Which pressure gives the wanted mean nearest-neighbour distance for BaSrZrHfO6 (Pmmm)

At which pressure does the mean nearest-neighbour distance of BaSrZrHfO6 (Pmmm) equal 2.220 Å, within 0.002 Å? Calculations with SevenNet-l3i5+D3(BJ) in SevenNet settle it. Only 0, 2.5, 5, 7.5 and 10 GPa can be used. Other settings are not available for runs.

The first run is at 0 GPa. It gives 2.251 Å. So far the result is too high. Since pressure usually brings the atoms closer together, the search moves to 5 GPa. That run gives 2.229 Å. A straight line through the last two runs reaches the target at about 7.0 GPa. The nearest available setting is 7.5 GPa. It gives 2.219 Å. That is close enough to 2.220 Å. No further runs are needed.